## Finding a target work function among films with (100) faces

We search among 12 films with (100) faces for one whose work function equals 4.898 eV to within 0.060 eV. Each candidate is calculated in turn, using PBEsol in VASP 6.6.1. The table below lists, for each candidate, the mean nearest-neighbour distance obtained in earlier calculations.

```
candidate        crystal structure                     film  mean nearest-neighbour distance (Å)
Zr5HfAgAu2(100)               Fmm2                    4.6 Å                               2.8157
AuPdPt3(100)                     –   8 Å, Au at the surface                               2.6934
Al6In(100)                    C2/m                    4.7 Å                               2.7719
PdSn(100)                     Pnma                   12.2 Å                               2.6670
FeCo4(100)                    C2/m                   10.7 Å                               2.4017
HfSi2(100)                    Fddd                    3.8 Å                               2.5146
Al3Ni2Si(100)                    –  13 Å, Si at the surface                               2.4749
Cu3Sn(100)                    Pmmn                    4.3 Å                               2.5840
NaNiO2(100)                   C2/m                   10.1 Å                               1.9702
VNi3(100)                   I4/mmm                    3.5 Å                               2.3368
CoNi6(100)                    C2/m                   14.9 Å                               2.4116
CrSnO4(100)                   Cmmm                    9.8 Å                               1.8998
```

In earlier results for films with (100) faces, a larger mean nearest-neighbour distance has mostly been accompanied by a smaller work function. We use this trend to decide which of the candidates to examine.

We start with CrSnO4(100), for which the calculation gives 7.083 eV.

Being above the target, the result points toward a larger mean nearest-neighbour distance, so we calculate PdSn(100) (2.6670 Å) and find 4.446 eV.

The linear estimate based on the two most recent results is a mean nearest-neighbour distance of about 2.5355 Å. HfSi2(100) comes closest among the remaining crystals, at 2.5146 Å, and gives 3.753 eV.

With HfSi2(100), the value moved away from the target rather than toward it. This shows that the mean nearest-neighbour distance is not the only factor, and the search goes on. Because the last value is too low, the next candidate should have a smaller mean nearest-neighbour distance. NaNiO2(100), at 1.9702 Å, is chosen and yields 5.179 eV.

That result is too high, so a crystal with a larger mean nearest-neighbour distance comes next: VNi3(100), whose mean nearest-neighbour distance is 2.3368 Å. It gives 4.927 eV.

This crystal is therefore the one the search was looking for.